This search determined the pressure at which the lattice parameter a of TiWCN (R3m) equalled 3.0357 Å within 0.0020 Å, using MS2 in VASP 6.6.1. Only the settings 0, 3, 6 and 12 GPa were open to calculation.

A first calculation at 3 GPa yielded 3.0264 Å.

The result up to this point was too low. Because pressure usually shortens the lattice parameters, the setting was changed to 0 GPa. This gave 3.0358 Å.

The result lay within the tolerance around the target of 3.0357 Å, so no further run was made.